### Crystals of space group P3m1 that contain palladium: search by density of states near the Fermi level

Among 13 crystals of space group P3m1 that contain palladium, we look for a density of states near the Fermi level of 1.272 states/eV per atom, within 0.040 states/eV per atom. One candidate at a time, LDA calculations in FLEUR give the density of states near the Fermi level. We take the structures from an earlier relaxation with PBEsol.

The table lists the mean atomic mass of each candidate, which is already known.

| candidate | mean atomic mass (u) |
|---|---|
| CuAgPdBi | 121.7 |
| InAu2Pd | 153.8 |
| InCuAgPd | 98.2 |
| InAuPdSn | 134.2 |
| CuAgPdSb | 99.9 |
| CoNiPd2 | 82.6 |
| MnFePd | 72.4 |
| NiAuPd2 | 117.1 |
| InAuPdSb | 135.0 |
| InAgAuPd | 131.5 |
| InCuAuPd | 120.4 |
| Fe2Co5Pd3 | 72.6 |
| NiAuPdGe | 108.7 |

We choose candidates using a trend from earlier results for crystals of space group P3m1 that contain palladium: where the mean atomic mass is higher, the density of states near the Fermi level is mostly lower.

First comes NiAuPdGe, with a result of 0.620 states/eV per atom. This is too low, so we move to a crystal with a lower mean atomic mass: Fe2Co5Pd3, with 72.6 u. It gives 1.361 states/eV per atom. Too high, so we pick CoNiPd2, with a higher mean atomic mass of 82.6 u, and get 1.271 states/eV per atom. That makes this crystal the one we want, and we stop here.